The question is which of 9 crystals that contain sulfur has a density of 5.29 g/cm³, within 0.10 g/cm³. The density is calculated for one candidate at a time with PBEsol in the unnamed code.

Each candidate's mean atomic mass is known beforehand and shown below.

```
candidate,structure,mean atomic mass (u)
SrCuSO,Cmcm,49.8
TiZnCu2Se2S2,Fmm2,57.8
Ag5S4NCl2,Amm2,62.7
InCuSeS,Cc,72.3
Cd2SeS,I-42d,84.0
ZnCuAgSiS4,I-4,49.1
Ag4Sb4Se7S,R3m,94.0
SnPbTeS,Pmm2,121.4
Ag6WGeS8,Pm,72.5
```

Earlier results for crystals that contain sulfur suggest that a higher mean atomic mass usually goes with a higher density, and we use that to guide the choice. For the first calculation I took SrCuSO. The result is 4.50 g/cm³. The value is below the target. A crystal with a higher mean atomic mass is needed, so I took InCuSeS (mean atomic mass of 72.3 u), and it gives 5.38 g/cm³. So this is the one, and the search ends after two runs.